Task: which of 9 elemental crystals has an elastic constant C12 of 32.13 GPa, within 5.00 GPa? We calculate the elastic constant C12 with PBE+rVV10L in VASP, one candidate at a time.

Earlier calculations provide one more number per candidate, the volume per atom. See the table.

```
candidate  structure  volume per atom (Å³)
Ge             Pm-3m                  19.9
Cu               fcc                  11.8
Au               fcc                  17.7
Ag               fcc                  17.4
As             Pm-3m                  20.1
Te            P3_221                  33.5
Bi             Pm-3m                  34.5
Ge               fcc                  19.6
Rh               fcc                  13.9
```

This rule holds for elemental crystals in earlier results: if the volume per atom is larger, the elastic constant C12 is mostly lower. It guides the search.

For Au, the first candidate, the elastic constant C12 is 143.82 GPa. The result is too high, so we go to a larger volume per atom. The next candidate is Te (volume per atom 33.5 Å³). We get 10.93 GPa. Too low. We move to a smaller volume per atom and choose As, whose volume per atom is 20.1 Å³. The result is 30.94 GPa. This is the crystal we were looking for.